### Adjusting share of As replaced by Sb to reach a chosen volume per atom in Ga2In2AsP3 (Pmm2)

This search looks for the share of As replaced by Sb at which Ga2In2AsP3 (Pmm2) reaches a volume per atom of 25.74 Å³, within 0.07 Å³. I ran the calculations with PET-OMat-S in UPET. In this setup, runs are possible only at 0, 33.3, 66.7 and 100 %.

Starting point: 0 %, result 24.29 Å³. I started at the end of the available range and got a value that was too low. That leaves only the settings on one side, and I continued with 66.7 %, which gave 25.23 Å³.

The value moved the right way, but not enough. The next run, at 100 %, gave 25.70 Å³. The result lies within the tolerance of the target, so no further runs are needed.